Locating a desired value of effective hole mass among crystals of space group P1 that contain oxygen

To find which of 12 crystals of space group P1 that contain oxygen reaches an effective hole mass of 1.12 mₑ to within 0.07 mₑ, candidates were calculated in turn using r2SCAN as implemented in VASP. Earlier calculations give the band gap for each candidate, as shown below.

| candidate | band gap (eV) |
|---|---|
| MgZn2CdO4 | 1.35 |
| Sc2TaNbO8 | 3.49 |
| Mg3ZnCd2O6 | 1.82 |
| Al4In2WO12 | 3.22 |
| Mg3ZnSi2Sn2O12 | 2.94 |
| La3Y3TaNbO14 | 3.64 |
| PbBiSbS3O3 | 0.79 |
| TaNb5O15 | 3.06 |
| Zn2Ag4Si2S5O3 | 1.33 |
| MgZnCdO3 | 1.51 |
| ZrGe2S2O4 | 2.75 |
| Ba3SrMo4O16 | 4.40 |

The choice was guided by earlier results for crystals of space group P1 that contain oxygen, in which a larger band gap usually accompanied a larger effective hole mass.

The search begins with ZrGe2S2O4, which gives 1.74 mₑ. Too high a value calls for a smaller band gap, so Mg3ZnCd2O6, with 1.82 eV, follows and gives 1.09 mₑ. This crystal is therefore the one that was sought, and the search ended there.